**The share of Ta replaced by Sb needed for a set density of TaO2F (P4_2/mmc)**

Goal: the share of Ta replaced by Sb at which TaO2F (P4_2/mmc) has a density of 6.3 g/cm³, within 0.1 g/cm³. Calculations with SevenNet-0 in SevenNet. Only 0, 25, 50, 75 and 100 % are available as settings.

At 25 % the result is 5.9 g/cm³.

Too low, and the direction is not yet known, so a second run at 0 %: 6.3 g/cm³.

That meets the target of 6.3 g/cm³ within tolerance after two runs. Search complete.